### A search among crystals that contain carbon for a given minimum direct gap

Which of 11 crystals that contain carbon reaches a minimum direct gap of 6.350 eV, within 0.200 eV? Each candidate is calculated in turn with r2SCAN in VASP.

Earlier calculations supply the mean nearest-neighbour distance of the candidates, which the table below collects.

<table>
<tr><th>candidate</th><th>structure</th><th>mean nearest-neighbour distance (Å)</th></tr>
<tr><td>KCSN</td><td>Pbcm</td><td>1.737</td></tr>
<tr><td>SrCO3</td><td>R-3c</td><td>1.538</td></tr>
<tr><td>Si3CO8</td><td>Fmm2</td><td>1.502</td></tr>
<tr><td>ZnSe3C</td><td>R-3c</td><td>2.013</td></tr>
<tr><td>CaCO3</td><td>R-3c</td><td>1.505</td></tr>
<tr><td>NaSeCN</td><td>R3m</td><td>1.687</td></tr>
<tr><td>Mg2HgC3N6</td><td>C2/m</td><td>1.490</td></tr>
<tr><td>GeC</td><td>zinc blende</td><td>1.979</td></tr>
<tr><td>Ca4CBr4</td><td>I4/mmm</td><td>2.804</td></tr>
<tr><td>B2SeC</td><td>I-42d</td><td>1.775</td></tr>
<tr><td>MgCO3</td><td>R-3c</td><td>1.450</td></tr>
</table>

In crystals that contain carbon, as earlier results show, the minimum direct gap mostly falls as the mean nearest-neighbour distance rises, being smaller where the mean nearest-neighbour distance is larger, and the choice follows this.

1. First, Si3CO8 is calculated, giving 6.040 eV.
2. This result is too low, so a crystal with a smaller mean nearest-neighbour distance is taken next: MgCO3, with a mean nearest-neighbour distance of 1.450 Å. It gives 6.306 eV.

This crystal matches the target, and the search ends here.